At which biaxial strain in the (001) plane does the in-plane stress of LiMnPO4 (Pnma) come to −2.02 GPa, within 0.40 GPa? Calculations with PBE in VASP 6.6.1 are used to answer this. Runs are possible at -2.4, -1.2, +1.2 and +2.4 % only, so the answer has to be one of these settings.

At −2.4 %, the first run yields −4.67 GPa. It is known that more stretching needs more tensile stress. With the current value too low, this points to −1.2 %, and the result there is −2.28 GPa. This is within the tolerance, and the search ends after two runs.